### Searching crystals of space group Cm for a target minimum direct gap

Target: a minimum direct gap of 1.703 eV ± 0.100 eV, sought among 8 crystals of space group Cm. Each candidate is a separate PBEsol+D3 calculation in GPAW. Before these calculations, all geometries had been optimised using PBEsol.

Each candidate's mean atomic mass, known in advance, is as follows.

\begin{tabular}{lr}
\hline
candidate & mean atomic mass (u) \\
\hline
Mg2Al3InO8 & 26.60 \\
Al2GaN3 & 27.62 \\
AlIn5N6 & 57.09 \\
Ga5As3P2 & 63.53 \\
In4AsP3 & 78.39 \\
Al3InSn2O8 & 40.08 \\
Al7InN8 & 25.98 \\
Zn2Al3InO8 & 32.47 \\
\hline
\end{tabular}

Earlier results for crystals of space group Cm show that those with a higher mean atomic mass mostly have a smaller minimum direct gap, and this guided the choice of candidates. Starting with Zn2Al3InO8, the calculated minimum direct gap is 2.155 eV. As the result exceeds the target, the next candidate has a higher mean atomic mass. Al3InSn2O8 (40.08 u) yields 1.684 eV. This crystal is therefore the one sought, and the search ends here.